At which pressure does the band gap of Ba2Bi2O5 (P2_1/c) reach 1.970 eV, within 0.009 eV? Calculations with N12 in VASP 6.6.1 answer this. Geometries come from a prior relaxation with r2SCAN. Runs are possible only at the following settings: 0, 1.5, 3 and 4.5 GPa.

The first run, at 4.5 GPa, gives 1.878 eV. Run one, at the limit of the range, gave too low a value, which leaves the settings on one side. Of these, 3 GPa is next and yields 1.907 eV.

Taking the last two runs as a straight line, the target falls at about −0.3 GPa. The closest setting available, 0 GPa, yields 2.062 eV. A straight line through the last two runs reaches the target at about 1.8 GPa. The nearest available setting, 1.5 GPa, gives 1.964 eV. This meets the target within the tolerance. The search ends after four runs.

The runs, in the order in which they were carried out, are as follows.

```
pressure (GPa)  band gap (eV)
4.5                     1.878
3                       1.907
0                       2.062
1.5                     1.964
```